Let's search 10 point defects in crystals that contain gallium for one whose maximum gap near the Fermi level comes to 0.472 eV, within 0.090 eV, calculating one candidate at a time with PBE in VASP 6.6.1. Earlier calculations have the distance to the site's neighbours for all the candidates, listed below.

```
candidate    crystal structure                      defect  mean distance to neighbours (Å)
Al3Ga2As3P2                 Cm                     12.5% S                            2.477
ScGaInN3                  P3m1  Ge-doped, cell of 24 atoms                            1.978
GaAlP2                   P-4m2  In-doped, cell of 32 atoms                            2.533
AlGa5As5P                   Pm  Zn-doped, cell of 24 atoms                            2.453
Sc2GaInO6                   R3  Cd-doped, cell of 40 atoms                            2.270
RbGa3                    I-4m2  Sn-doped, cell of 24 atoms                            2.734
Al4GaN5                    R3m                        5% O                            1.980
Ga6AsP5                     Cm  Sn-doped, cell of 36 atoms                            2.602
AlGaIn2O6                P-6m2  Cd-doped, cell of 30 atoms                            2.302
Mg2Al3GaO8                C2/m  Zn-doped, cell of 28 atoms                            2.090
```

Going by earlier results for point defects in crystals that contain gallium, those whose distance to the site's neighbours is larger mostly have a maximum gap near the Fermi level that is smaller. That steers the next pick.

The first candidate is In-doped GaAlP2, and it gives 1.595 eV. That is too high, so a crystal with a larger distance to the site's neighbours comes next: Sn-doped RbGa3, with a distance to the site's neighbours of 2.734 Å. It gives 0.263 eV. This undershoots. The search turns to Sn-doped Ga6AsP5, whose distance to the site's neighbours is smaller at 2.602 Å. The result is 0.542 eV. Here we have it: this crystal is the one we wanted.